Question: at which share of Sr replaced by Ca does the lattice parameter c of BaSr3Sb2O (I4mm) reach 17.1711 Å, within 0.0200 Å? The answer is obtained from PBEsol calculations in VASP. Calculations are available only at 0, 33.3, 66.7 and 100 %.

At 66.7 %, the calculation yields 17.3127 Å. The value exceeds the target. One run does not show which way to go, so the next is at 33.3 %, giving 17.4580 Å. By a linear estimate from the two latest runs, the target lies at about 99 %. The run is made at 100 %, the nearest possible setting, and gives 17.1767 Å. This is within the tolerance of the target, and the search ends.

The table below gives every run in chronological order.

| share replaced (%) | c (Å) |
|---|---|
| 66.7 | 17.3127 |
| 33.3 | 17.4580 |
| 100 | 17.1767 |